At what pressure does the lattice parameter c of CsNaS (P4/nmm) reach 7.722 Å, within 0.007 Å? We answer this with PBEsol calculations in VASP. Runs are limited to 0, 0.5, 1 and 1.5 GPa, and no intermediate settings are available.

The initial calculation at 0.5 GPa yields 7.763 Å.

So far the value is too high. It is known that pressure usually shortens the lattice parameters. The search therefore moves to 1.5 GPa, which gives 7.680 Å.

From the last two runs, a linear estimate puts the target at roughly 0.99 GPa. The run at 1 GPa, the nearest available setting, gives 7.719 Å.

This lies within the tolerance, and the search is complete after three runs in total.